## Biaxial strain in the (001) plane needed to reach a target mean nearest-neighbour distance in HfSnSe2S2 (Cm)

We look for the biaxial strain in the (001) plane at which the mean nearest-neighbour distance of HfSnSe2S2 (Cm) equals 2.6244 Å, allowing a tolerance of 0.0006 Å. The answer comes from calculations with MACE-MPA-0 in MACE. The runs were limited to 0, +0.8, +1.6 and +2.4 %, and any answer has to be chosen from among these settings.

The search starts at 0 %, and the value there is 2.6124 Å.

The value so far is too low. Since stretching a crystal usually moves its atoms apart, the next setting to try is +1.6 %, which gives 2.6204 Å.

A straight line through the last two runs reaches the target at about +2.40 %. The nearest available setting is +2.4 %, which gives 2.6241 Å.

The value is within the tolerance, which completes the search after three runs.